We look for the strain along [001] under uniaxial stress that gives ScGaO3 (Pnma) a volume per atom of 10.469 Å³, within 0.005 Å³. Each run is a PBE calculation in VASP. Pick the setting from this list: -1.5, -0.75, 0, +0.75 and +1.5 %. Other values cannot be run.

We start at 0 %. The result is 10.419 Å³. The current value is too low. Because stretching a crystal usually gives it more volume, the next setting is +1.5 %. This run gives 10.471 Å³. This is within the tolerance, so the search ends.